We look for the share of In replaced by Al at which the mean nearest-neighbour distance of InN (wurtzite) reaches 1.89 Å within 0.01 Å, and answer this with PBEsol calculations in VASP 6.6.1. Calculations are possible at 0, 25, 50, 75 and 100 % and at no intermediate or further settings.

A first calculation at 0 % gives 2.16 Å. A first result above the target at the outermost setting leaves only one direction open. The search therefore turns to 50 % and finds 1.96 Å. A straight line through the two latest results crosses the target near 68 %. We therefore calculate at 75 %, the nearest setting, and get 1.92 Å. From a linear estimate through the last two runs, the target lies at about 94 %. The closest setting we can use is 100 %, which gives 1.89 Å. With this value inside the tolerance, no further run is needed.